Among 10 crystals of three elements I want to find one with a minimum direct gap of 4.13 eV, within 0.10 eV. The minimum direct gap is computed with PBE in CP2K for one candidate after another. From earlier calculations I already know the formation energy of each candidate:

| candidate | formation energy (eV/atom) |
|---|---|
| SnPO3 (P2_1/c) | -1.6687 |
| BaSnO2 (R3m) | -1.7663 |
| SnAs2S4 (Pnma) | -0.2145 |
| YAlO3 (Pnma) | -3.3299 |
| Rb3ScI6 (Fm-3m) | -1.5463 |
| Zr3GeO8 (I-42m) | -2.9588 |
| ZrHf3Se8 (Pmm2) | -1.0673 |
| YGa7P8 (P3m1) | -0.4893 |
| LaTaO4 (Pmn2_1) | -3.0881 |
| CaTiO3 (cubic perovskite) | -3.0762 |

For crystals of three elements, I know from earlier results that the minimum direct gap mostly falls as the formation energy rises. Where I need a smaller minimum direct gap, I pick a candidate whose formation energy is higher.

I start with YAlO3, whose minimum direct gap comes out at 5.78 eV. Since the value lies above the target, I choose a crystal with a higher formation energy. This is BaSnO2 (-1.7663 eV/atom), which gives 2.36 eV. That is too low, so I turn to a crystal with a lower formation energy: Zr3GeO8, at -2.9588 eV/atom. It gives 4.14 eV. That meets the target 4.13 eV within the tolerance, so the search ends with this crystal.